The biaxial strain in the (100) plane at which the minimum direct gap of LiInO2 (I4_1/amd) reaches 2.56 eV, within 0.01 eV, is sought by calculations with LDA in GPAW. The crystal structures had been relaxed beforehand with PBEsol. Runs are restricted to 0, +1.2, +2.4 and +3.6 %.

The first run, at +2.4 %, gives 2.43 eV. The value falls short of the target. Since the direction is not known from a single run, a second run is made at +3.6 %, giving 2.35 eV. The last two runs, joined by a straight line, point to about +0.5 %. The nearest setting that can be used is 0 %, where 2.55 eV is found. The target of 2.56 eV is thereby met within the tolerance. No further runs are needed.